# Searching among films that contain gallium for a crystal with a target ionisation energy

The ionisation energy is to be calculated with r2SCAN+D3(BJ) in the unnamed code, one crystal at a time, until one of 9 films that contain gallium is found with a value of 5.57 eV, within 0.08 eV. Structural relaxation was not part of these runs. It had been done before, with r2SCAN.

The table below summarises the band gap for each candidate, taken from earlier calculations.

```
candidate           crystal structure    film  band gap (eV)
Ga2O3(001)                       C2/m  16.9 Å            1.8
GaIn5N6(10-10)                   P31m  15.6 Å            0.5
AlGa3P2N2(010)                     Cm   5.3 Å            1.2
Al2Ga2GeO8(001)                  C2/m   7.6 Å            2.0
ScGa3C3(11-20)                  P-6m2   6.9 Å            0.5
AlGaIn2Sb4(010)                    Cm   4.5 Å            1.4
LuGaO3(11-20)                     R3c   8.1 Å            3.1
Sr2GaSbO6(100)                   I4/m   8.3 Å            1.7
Ga3InSb2As2(11-20)               P3m1  10.7 Å            0.9
```

For films that contain gallium, earlier results suggest that the band gap and the ionisation energy mostly rise together. Candidates with a larger band gap are therefore expected to have a higher ionisation energy.

1. Candidate 1 is Ga2O3(001), giving 7.06 eV.
2. Because the last result exceeds the target, GaIn5N6(10-10) is taken next for its smaller band gap of 0.5 eV. Its result is 5.34 eV.
3. Because the last result falls short of the target, AlGa3P2N2(010) is taken next for its larger band gap of 1.2 eV. Its result is 5.55 eV.

With this the search is complete. This crystal meets the target of 5.57 eV within the tolerance.